At what biaxial strain in the (110) plane does the mean nearest-neighbour distance of ZnO (zinc blende) reach 1.953 Å, within 0.001 Å? We answer this with calculations using WC in GPAW. Only the following settings are available for runs: -4.5, -3, -1.5 and 0 %.

Starting at 0 %, we find 1.969 Å. The value so far is too high. Since stretching a crystal usually moves its atoms apart, the next setting should be -1.5 %. The run at -1.5 % gives 1.960 Å. The linear estimate from the last two runs is about -2.7 %. The nearest setting we can use is -3 %, and it yields 1.953 Å. The value falls within the tolerance, so no further runs are needed. In all, the search took three runs.

The table below lists every run described above, in the order in which it was carried out.

```
strain (%)	mean nearest-neighbour distance (Å)
0	1.969
-1.5	1.960
-3	1.953
```